### The biaxial strain in the (0001) plane needed for a chosen minimum direct gap in GeTe (R3m)

For GeTe (R3m), which biaxial strain in the (0001) plane brings the minimum direct gap to 1.42 eV, within 0.01 eV? We calculate it with B3PW91, using PySCF. Before these calculations, the structures had been relaxed with r2SCAN. Any run has to use one of -2.4, -1.2, 0, +1.2 and +2.4 %. Settings in between are not available.

The first run, at -2.4 %, gives 1.52 eV. The first run used an end of the available range and gave a value above the target. Only settings on one side remain, so -1.2 % is run next. It gives 1.50 eV. Fit a straight line to the last two results and the target lands at roughly +3.6 %. At +2.4 %, the nearest setting, we get 1.33 eV. Drawing a line through the last two points puts the target near +0.5 %. We take 0 %, the closest option, and get 1.42 eV. That is within the tolerance, so the search stops here.